The target is an in-plane stress of -1.301 GPa for PbF2 (fluorite), with a tolerance of 0.300 GPa. The setting to be varied is the biaxial strain in the (111) plane. All runs use PBEsol in Quantum ESPRESSO 7.5. Runs are possible at -3, -1.5, +1.5 and +3 %, and at no other setting.

The first setting is +1.5 %. It gives 1.408 GPa.

The current value is too high. We recall that more stretching needs more tensile stress. This points to -3 % as the next setting, and the calculation gives -3.134 GPa.

A linear estimate from the last two results points to about -1.2 %. We take the closest setting, -1.5 %, and obtain -1.508 GPa.

The result is close enough to -1.301 GPa. The search is complete after three runs.